For TiSnS4 (P3m1), we look for the pressure that brings the mean nearest-neighbour distance to 2.490 Å, within 0.001 Å. Each run uses MACE-MPA-0+D3(BJ) in MACE. We can only run calculations at 0, 0.5, 1, 1.5 and 2 GPa, so those are the settings we have to work with.

The first run, at 0 GPa, gives 2.499 Å. Right now we are too high. Here the physics helps: pressure usually brings the atoms closer together. That points us to 1 GPa, which gives 2.493 Å. A straight line through the last two runs hits the target at about 1.50 GPa. The nearest setting we can use is 1.5 GPa, and it gives 2.490 Å. So 1.5 GPa is our answer, with 2.490 Å. It takes three runs to get there.